To find a crystal among 11 crystals that contain germanium whose Debye temperature equals 549 K within 20 K, we calculated the Debye temperature candidate by candidate using PET-OMat-S in UPET 0.3.1. Values of the volume per atom for all candidates are available from earlier calculations and are listed below.

| candidate | volume per atom (Å³) |
|---|---|
| Ge6Te5Se (Cm) | 27.7 |
| SiGe5N8 (R-3m) | 9.9 |
| SiGeSn4N8 (Pm) | 15.2 |
| Hf4Ni7Ge6 (Im-3m) | 14.5 |
| Si3Ge3N8 (R3) | 10.7 |
| CoNi2Si3Ge3 (I-4m2) | 14.2 |
| Mo6Si2Ge (P-62m) | 15.0 |
| NiMoSiGe (Pmm2) | 13.5 |
| Pd2SiGe (P2_1/c) | 15.9 |
| GePb2C (P-4m2) | 26.0 |
| GeSn (zinc blende) | 30.0 |

Since earlier results for crystals that contain germanium show that a lower Debye temperature is mostly found where the volume per atom is larger, the search was directed accordingly.

The search started with Ge6Te5Se, whose Debye temperature comes out as 197 K.

This is below the target, so we turned to a crystal with a smaller volume per atom, namely Pd2SiGe (15.9 Å³), which gives 312 K.

The value falls short of the target, and we therefore selected SiGe5N8, whose volume per atom of 9.9 Å³ is smaller. Its calculation gives 829 K.

Going by a linear estimate through the last two results, the target lies at a volume per atom near 13.1 Å³. Among the remaining crystals, NiMoSiGe is closest with 13.5 Å³, and it gives 361 K.

A straight line through the last two results puts the target at a volume per atom of about 12.1 Å³. Of the candidates left, Si3Ge3N8 comes nearest, with 10.7 Å³. It gives 774 K.

Taken together with the rule that guided the search, the results so far place the desired crystal at a volume per atom between 10.7 Å³ and 13.5 Å³. None of the candidates that remain untried falls within this interval, so the search ends here without a match. The closest value obtained was that of NiMoSiGe, at 361 K.